The aim is to identify, among 10 crystals of space group C2/m, one whose band gap equals 0.24 eV within 0.04 eV. Each candidate is calculated separately in SIESTA using optB88-vdW. All structures used here were previously relaxed with r2SCAN.

The following table lists the candidates together with their mean atomic mass, which is already known.

```
candidate     mean atomic mass (u)
Ta2Nb2V3N7                      57
ScGaO3                          33
YScBN3                          31
YScGaN3                         41
ZrHfSn2S8                       64
Co2NiSe4                        70
Al3In5P8                        56
Y6Sc4GaInN12                    44
YScAlN3                         34
YScInN3                         48
```

Earlier results for crystals of space group C2/m show that those with a higher mean atomic mass mostly have a smaller band gap. This trend guides the choice of the next candidate.

The search begins with YScBN3, for which the calculated band gap is 0.39 eV.

That is too high, so the next candidate has a higher mean atomic mass: ScGaO3, at 33 u. It gives 3.98 eV.

For ScGaO3 the value moved in the wrong direction. This indicates that the mean atomic mass does not fully determine the result, and the search goes on. With the value too high, Co2NiSe4 is chosen next for its higher mean atomic mass of 70 u. The calculation returns 0.00 eV.

A straight line through the last two results puts the target at a mean atomic mass of about 68 u. Among the remaining candidates, ZrHfSn2S8 comes nearest, with 64 u, and it gives 0.26 eV.

The deviation from the target is within the tolerance, which identifies this crystal as the one sought.